# Matching a wanted minimum direct gap in ScInSi2O7 (C2) by changing the strain along [010] under uniaxial stress

You want to know what strain along [010] under uniaxial stress brings the minimum direct gap of ScInSi2O7 (C2) to 3.57 eV, give or take 0.01 eV. I find out with revPBE in Quantum ESPRESSO 7.5. For the structures, I rely on relaxations done with PBE before the present calculations. The available runs cover 0, +1, +2 and +3 %, with nothing in between.

Starting at 0 %, I get a value of 3.62 eV. The first run was made at an extreme of the available settings, and the value obtained was too high. Only the settings on one side therefore remain, and +1 % is taken next. It gives 3.57 eV. That result is close enough to 3.57 eV, and the search ends after two runs.